To find the strain along [0001] under uniaxial stress that brings the uniaxial stress of ZnS (R3m) to -0.56 GPa within 0.10 GPa, a series of PBEsol calculations was run in VASP 6.6.1. Calculations are, however, available only at -1, -0.5, +0.5 and +1 %, so the answer must be drawn from these settings alone.

The first run, at -1 %, gives -1.20 GPa. +0.5 % is the setting taken next. The reasoning is straightforward: the value is at present too low, and more stretching needs more tensile stress. At +0.5 % the calculation gives 0.61 GPa.

Drawing a straight line through the two most recent results, one expects the target at roughly -0.47 %. At -0.5 %, the nearest available setting, the value is -0.61 GPa. The result lies within the tolerance, so no further runs are needed.